For Ti (P6/mmm), the aim is to find the strain along [1-100] under uniaxial stress at which the transverse strain becomes -0.459 %, within 0.060 %. This was done with SG4, using VASP. I should say that runs are possible at -2.4, -1.2, +1.2 and +2.4 % and at nothing in between.

The first run, at -2.4 %, gave 0.629 %.

Up to now the value is too high. It is known that a crystal that is stretched in one direction usually shrinks across it. Following that, the search moves on to -1.2 %, where the result is 0.306 %.

Going by a straight line through the last two points, the target should be reached near +1.6 %. The nearest available setting, +1.2 %, gave -0.308 %.

The direction was right, but the step was too small. The next run, at +2.4 %, gave -0.604 %.

So no available setting works here. The results for the neighbouring settings +1.2 % and +2.4 % bracket -0.459 %, but both miss the tolerance. +2.4 % is the closer one, giving -0.604 %. If we join the two results with a straight line, it reaches -0.459 % at about +1.8 %.